### Matching a wanted volume per atom with one of the crystals that contain copper

To find which of 11 crystals that contain copper has a volume per atom of 14.99 Å³, within 0.50 Å³, we run PBEsol calculations in VASP on one candidate at a time.

Each candidate's mean atomic mass is already available:

| candidate | mean atomic mass (u) |
|---|---|
| BeCu3O4 (P3m1) | 32.96 |
| MgCu2SiS4 (Pmn2_1) | 38.47 |
| CoNi2Cu2 (R-3m) | 60.68 |
| Cu3Ru (Cmmm) | 72.93 |
| TiVCu3Pb3 (P4mm) | 113.88 |
| GdInCuO4 (I4mm) | 57.09 |
| InCuTeS (P1) | 84.51 |
| NiCuSi2 (Pmn2_1) | 44.60 |
| CuBTe2 (I-42d) | 82.39 |
| MnCoCu2O4 (I-4m2) | 38.12 |
| HfCo2Cu (P3m1) | 89.98 |

In earlier results for crystals that contain copper, the volume per atom mostly rises with the mean atomic mass, so a higher mean atomic mass points to a larger volume per atom. This guides our choice.

First comes BeCu3O4: 9.74 Å³. The result is below the target, so we move to a higher mean atomic mass. The crystal CoNi2Cu2, at 60.68 u, gives 10.73 Å³. Since the value is too low, the next candidate has a higher mean atomic mass: CuBTe2 with 82.39 u, giving 21.17 Å³. Draw a straight line through the last two results: it reaches the target at a mean atomic mass of about 69.54 u. Among those left, Cu3Ru with 72.93 u is nearest. Its result is 12.02 Å³. Here the search finds nothing. Going by the results and by the rule that guided the search, the mean atomic mass of the wanted crystal should lie between 72.93 u and 82.39 u. No untried candidate has a mean atomic mass in that range. Of all results, the one for Cu3Ru came closest, at 12.02 Å³.